Which biaxial strain in the (001) plane gives Si4GeC5 (I-4m2) a mean nearest-neighbour distance of 1.9069 Å? The tolerance is 0.0010 Å. Runs with LDA in VASP 6.6.1 settle this. Each run must use one of the settings 0, +0.8, +1.6 and +2.4 %.

A first calculation at 0 % yields 1.8904 Å.
It is known that stretching a crystal usually moves its atoms apart. The value reached so far is too low. The next run therefore uses +1.6 %. Its result is 1.9035 Å.
More of the same change is needed. At +2.4 % the value is 1.9100 Å.
Between +1.6 % and +2.4 % there is no further setting. Their results enclose the target of 1.9069 Å. Each misses the tolerance. The best available result is 1.9100 Å, from +2.4 %. Interpolating linearly gives about +2.02 % for the target.